The aim is to find the pressure at which ZnSnO2 (P4mm) has a minimum direct gap of 1.564 eV, to within 0.002 eV. Each run uses HSE06@PBE in GPAW 26.7.0. The crystal structures were relaxed beforehand with PBE+D3(BJ). Calculations are available only at 0, 1, 2, 3 and 4 GPa.

The first run, at 2 GPa, gives 1.582 eV. A second point is needed, as the first is too high and says nothing about the trend. At 0 GPa the value is 1.650 eV. As the previous step went in the wrong direction, the next run is made on the other side, at 3 GPa. It gives 1.567 eV. The target has not yet been reached in this direction, so 4 GPa, further along, is tried next and gives 1.559 eV. The search ends without a match. Settings 3 GPa and 4 GPa are neighbours, and their results bracket the target of 1.564 eV. Neither is within the tolerance. The nearest result is 1.567 eV, from 3 GPa. Linear interpolation places the target at about 3.4 GPa.